This search concerns Ti4Al2CN (P-3m1). We want its lattice parameter c to come to 13.4379 Å, within 0.0100 Å, by choosing the pressure. Each setting is calculated with PBEsol in GPAW. Settings in between cannot be run. The allowed settings are 0, 2.5, 5, 7.5 and 10 GPa.

We start at 0 GPa. The result is 13.5713 Å.
The last result was too high. The next step follows from the fact that pressure usually shortens the lattice parameters. We therefore try 5 GPa. The run gives 13.4358 Å.
At 5 GPa, the result is 13.4358 Å. This lies within the tolerance. The search ends after two runs.
To hit exactly 13.4379 Å, the setting would be about 4.92 GPa. This follows from interpolation between the runs.